## Target density of states near the Fermi level among crystals that contain zirconium

Which of 8 crystals that contain zirconium has a density of states near the Fermi level of 0.738 states/eV per atom, within 0.020 states/eV per atom? Candidates were calculated one at a time with WC in Elk. The structures used here came from an earlier relaxation with PBE.

Known values of the mean atomic mass for the candidates were as follows:

| candidate | structure | mean atomic mass (u) |
|---|---|---|
| ZrNi6Mo | Pmm2 | 67.42 |
| ZrTaSi2 | Pmmm | 82.09 |
| ZrRu | CsCl type | 96.15 |
| ZrN | rock salt | 52.62 |
| ZrHf | R-3m | 134.86 |
| ZrHf | WC type | 134.86 |
| ZrC | rock salt | 51.62 |
| ZrCd | P4/nmm | 101.82 |

Earlier results for crystals that contain zirconium showed that those with a higher mean atomic mass mostly had a higher density of states near the Fermi level. This guided the choice of candidates. The calculation for ZrC, taken first, gave 0.155 states/eV per atom. Too low, so the search moved to a higher mean atomic mass, choosing ZrRu at 96.15 u. It gave 0.316 states/eV per atom. This was too low, so a crystal with a higher mean atomic mass came next: ZrHf (R-3m), whose mean atomic mass was 134.86 u. It gave 1.539 states/eV per atom. A straight line through the last two results put the target at a mean atomic mass of about 109.51 u. Of the candidates left, ZrCd came nearest, at 101.82 u, and gave 0.729 states/eV per atom. The search closed with ZrCd, whose value of 0.729 states/eV per atom met the target of 0.738 states/eV per atom.